At what strain along [010] under uniaxial stress does TiNb3O8 (Cmmm) arrive at a density of 5.44 g/cm³, give or take 0.01 g/cm³? The search below answers this with PBE calculations in the unnamed plane-wave code. Because runs can only be performed at -4.5, -3, -1.5 and 0 %, the question comes down to choosing among these settings.

At 0 %, the opening run comes out at 5.39 g/cm³. So far the result is too low. Physics offers a guide here: stretching a crystal usually lowers its density. Following that hint, the next run uses -1.5 % and yields 5.44 g/cm³. With that, the target of 5.44 g/cm³ is met within the tolerance, and two runs turned out to be enough.